Which of 11 crystals that contain sulfur has a density of 7.3 g/cm³, within 0.2 g/cm³? I calculated the density with PBE in the unnamed code, one candidate at a time. Here is the mean atomic mass of each candidate, known in advance:

| candidate | structure | mean atomic mass (u) |
|---|---|---|
| PbS | zinc blende | 119.63 |
| Sn2PbS3 | P1 | 90.13 |
| MoS2 | fluorite | 53.36 |
| BaAuS | Cmcm | 122.12 |
| HfVS3 | cubic perovskite | 65.12 |
| Sn3PbS4 | Pm-3m | 86.45 |
| Mg2BeS3 | I4mm | 25.63 |
| Mg5NiS6 | P4/mmm | 31.05 |
| ScGa5S | P6/mmm | 60.80 |
| Cd5S | P-3m1 | 99.02 |
| Zr2S3 | Cm | 55.73 |

To pick the next candidate, I leaned on a pattern seen in earlier results for crystals that contain sulfur: where the mean atomic mass is higher, the density is mostly higher as well.

The first candidate is Zr2S3, and its density comes out as 4.7 g/cm³. Falling short of the target, I turned to a crystal with a higher mean atomic mass, Cd5S at 99.02 u. It gives 6.9 g/cm³. The value is too low, so the next candidate has a higher mean atomic mass: PbS, at 119.63 u, giving 5.4 g/cm³. That step with PbS took me further from the target, which shows that the mean atomic mass is not everything. The search goes on. Falling short of the target, I turned to a crystal with a higher mean atomic mass, BaAuS at 122.12 u. It gives 7.3 g/cm³. So this is the crystal the search was meant to find.